**Finding the biaxial strain in the (110) plane at which Si2GeSn (P-4m2) reaches a target mean nearest-neighbour distance**

Calculations at the r2SCAN level in VASP were used to locate the biaxial strain in the (110) plane at which Si2GeSn (P-4m2) attains a mean nearest-neighbour distance of 2.4794 Å, to within 0.0010 Å. Runs can be carried out only at -1, -0.5, 0, +0.5 and +1 %, with no intermediate settings.

A first calculation at 0 % gives a value of 2.4738 Å.

With the current value too low, the choice of the next setting follows from the fact that stretching a crystal usually moves its atoms apart. Accordingly, +1 % is calculated next and yields 2.4841 Å.

From a straight line through the last two points, the target should lie at roughly +0.54 %. The run at +0.5 %, the nearest setting available, yields 2.4789 Å.

The result lies close enough to 2.4794 Å to fall within the tolerance, and no further runs are needed.

The following table gathers the complete set of runs from the preceding discussion, ordered as they were made.

```json
[
  {"strain (%)": 0, "mean nearest-neighbour distance (Å)": 2.4738},
  {"strain (%)": 1, "mean nearest-neighbour distance (Å)": 2.4841},
  {"strain (%)": 0.5, "mean nearest-neighbour distance (Å)": 2.4789}
]
```